### Searching crystals of four elements for a target band gap

Here 9 crystals of four elements are searched for a band gap of 1.870 eV, within 0.030 eV, with one candidate at a time calculated by PBE0@PBE in GPAW. The structures used here had been relaxed beforehand with r2SCAN+D3(BJ).

Each candidate's mean atomic mass is known beforehand and appears in the table below.

```
candidate	mean atomic mass (u)
Al6Ga2Te3Se5 (Pm)	67.4
As4TeSeS4 (Imm2)	63.4
Pt2SnSe3S3 (P3m1)	93.6
Mo4Te3SeS4 (Pm)	81.2
W3MoTeS7 (Cm)	83.3
WMo3Se2S6 (Cm)	68.5
W4TeSe4S3 (Cm)	106.3
BiSbTe2Se (Cm)	133.0
In6TeSe2S3 (Cm)	89.2
```

Among crystals of four elements, a higher mean atomic mass has mostly gone with a smaller band gap in earlier results, and this guides the search. First comes Al6Ga2Te3Se5, with a band gap of 2.268 eV. With the result above the target, In6TeSe2S3 is chosen for its higher mean atomic mass of 89.2 u. It gives 1.854 eV. Since this is within the tolerance of the target value, this crystal is the one that was looked for, found after two runs.